## Biaxial strain in the (11-20) plane as a control on the volume per atom of V2O3 (R-3c)

We ask at which biaxial strain in the (11-20) plane the volume per atom of V2O3 (R-3c) reaches 10.56 Å³, within 0.01 Å³, and answer with MACE-MPA-0 calculations in MACE 0.3.16. Here the calculation accepts only a few settings, namely -1, -0.5, 0, +0.5 and +1 %.

A first calculation at 0 % gives 10.65 Å³. So far the result is too high. We know that stretching a crystal usually gives it more volume. This points us to -0.5 %, and the run there gives 10.61 Å³. We fit a straight line to the last two runs and read off about -1.12 %. The run at -1 %, nearest to that, gives 10.56 Å³. We are now within the tolerance, so no further run is needed. The search takes three runs in total.